HfTiCr2N4 (P2/m): determination of the shear strain between [100] and [010] that yields a specified mean nearest-neighbour distance

The target is a mean nearest-neighbour distance of 2.0966 Å ± 0.0008 Å for HfTiCr2N4 (P2/m). The shear strain between [100] and [010] is varied, and each setting is evaluated with PBE in VASP 6.6.1. Runs can be carried out at 0, +1.2, +2.4 and +3.6 % and at no other settings.

Starting at +2.4 % gave 2.1024 Å. Being above the target, this value calls for a second run to show which way to go. At +1.2 %, 2.1079 Å was obtained.

Joining the last two results by a straight line puts the target at roughly +3.7 %. At +3.6 %, the nearest available setting, the result was 2.0970 Å. With this result inside the tolerance, the search was concluded after three runs.